# Searching crystals that contain tantalum for a target formation energy

This search covers 9 crystals that contain tantalum. The goal is a formation energy of -0.68 eV/atom within 0.10 eV/atom, and we calculate candidates one at a time using PBEsol in the unnamed code. We already have the volume per atom for all candidates from earlier calculations. Here they are:

| candidate | volume per atom (Å³) |
|---|---|
| TaSi2 (I4/mmm) | 14.40 |
| Zr2TaSi2 (P4/mbm) | 17.22 |
| Ta2NbMnO8 (Imm2) | 11.54 |
| TaNbVO6 (C2/m) | 11.18 |
| Ta6CN2 (P312) | 13.23 |
| Ta4AlTe4Se4 (F-43m) | 24.57 |
| Ta3Cu2 (I4/mmm) | 15.31 |
| TaAl6Cu (P4/mmm) | 15.23 |
| Ta3NbSe8 (C2/m) | 21.36 |

In earlier results for crystals that contain tantalum, the ones whose volume per atom is larger mostly have a formation energy that is higher, so the volume per atom is a useful guide here.

The first candidate is Ta2NbMnO8, and its formation energy comes out as -2.55 eV/atom.

That is too low, so a crystal with a larger volume per atom is next: Ta3NbSe8, whose volume per atom is 21.36 Å³. It gives -0.65 eV/atom.

This is the crystal we were looking for, so the search stops here.